The question is which pressure gives Co2Ni2SiGe (P3m1) a lattice parameter c of 4.977 Å, allowing 0.004 Å. It is settled by SevenNet-0 calculations in SevenNet. The data cover the settings 0, 2.5, 5 and 7.5 GPa and no others.

A first calculation at 7.5 GPa returns 4.902 Å. At this point the value is too low. From physics, pressure usually shortens the lattice parameters, so 5 GPa comes next, with a result of 4.924 Å. Drawing a straight line through the two latest results puts the target near -1.0 GPa. At 0 GPa, the nearest setting, the result is 4.975 Å. Here the result is close enough to 4.977 Å to fall within the tolerance, which ends the search.